The search described below seeks the biaxial strain in the (110) plane at which CoRuSiGe (P4mm) has a volume per atom of 12.15 Å³, within 0.03 Å³, with every run done with LDA in SIESTA. Runs are available at -3, -2, -1 and 0 % and at no other settings, which means the setting in question can only be one of these.

The initial run is made at -1 % and gives 12.31 Å³.

It is known that stretching a crystal usually gives it more volume. With the current value too high, this pointed the search toward -2 %, and the run there gave 12.14 Å³. That is close enough to 12.15 Å³ to fall within the tolerance, and no further runs were needed.